Question: at which thickness of a hydrogen-capped film with (110) faces does the minimum direct gap of SnC (zinc blende) reach 2.097 eV, within 0.080 eV? Answered by calculations with PBE in GPAW 26.7.0. Given: calculations can be carried out at 3.6, 5.4, 7.2 and 9 Å and at no intermediate or further setting.

Run 1 (9 Å): 1.714 eV. The starting setting was at one end of the range, and it fell short. Hence only settings on the opposite side are left, and 7.2 Å is tried next, giving 2.047 eV. This is close enough to the target, and the search ends here after two runs.